**Finding the strain along [001] under uniaxial stress at which ZnO (rock salt) reached a chosen uniaxial stress**

For ZnO (rock salt), the strain along [001] under uniaxial stress was varied to bring the uniaxial stress to 0.719 GPa, within 0.100 GPa. Each run was a PET-OMat-S calculation in UPET 0.3.1. Calculations could be done only for the settings -1.5, -0.75, +0.75 and +1.5 %, and no values between or beyond these were available.

At +1.5 %, the first calculation gave 1.305 GPa.
At this point the value was too high. From physics, more stretching needs more tensile stress. Following this, -0.75 % was run next and gave -0.813 GPa.
A linear estimate based on the last two runs gave about +0.88 %. The run at the nearest available setting, +0.75 %, gave 0.653 GPa.
Since this lay within the tolerance, no further runs were needed, and three runs had been made in total.